Searching crystals of three elements for a chosen mean nearest-neighbour distance

We look for a crystal with a mean nearest-neighbour distance of 2.22 Å within 0.03 Å among 9 crystals of three elements. Each candidate gets its own PET-OMAD-S calculation in UPET. For each candidate, the mean atomic mass is already known:

| candidate | structure | mean atomic mass (u) |
|---|---|---|
| Cs2PdC2 | P-3m1 | 79.25 |
| Hg2P3Cl | C2/c | 88.26 |
| CdPb2S3 | P-3m1 | 103.83 |
| Ca2Ni2O5 | P4/mmm | 30.84 |
| TaVN | P4/nmm | 81.97 |
| CuAu2Sn | P4mm | 144.05 |
| VCoSi | half-Heusler | 45.99 |
| HfTaSi2 | Pmmn | 103.90 |
| CaCd2Sb2 | P-3m1 | 101.68 |

Earlier results on crystals of three elements guide the search. In that group, crystals whose mean atomic mass is higher mostly have a larger mean nearest-neighbour distance.

The search begins with Hg2P3Cl and obtains 2.41 Å.

We need a lower mean atomic mass and take Cs2PdC2, with 79.25 u. It returns 2.21 Å.

That matches the target 2.22 Å within the tolerance, and the search stops at this crystal after two runs.